# The lattice parameter b of Si7Ge (Pmm2) as a function of pressure

I now ask what pressure brings the lattice parameter b of Si7Ge (Pmm2) to 7.597 Å, allowing a tolerance of 0.005 Å. To find out, I carried out a series of LDA calculations in CP2K. The available data are limited to the settings 0, 1, 2, 3 and 4 GPa.

A first calculation at 3 GPa yields 7.586 Å. The search has so far produced a value that is too low. As pressure usually shortens the lattice parameters, the setting to try next is 2 GPa. Its result is 7.610 Å. Between 2 GPa and 3 GPa, which are adjacent among the available settings, the result passes through 7.597 Å, but neither setting gives a value within the tolerance. I therefore report 3 GPa as the closest, with 7.586 Å. Linear interpolation places the target at about 2.5 GPa.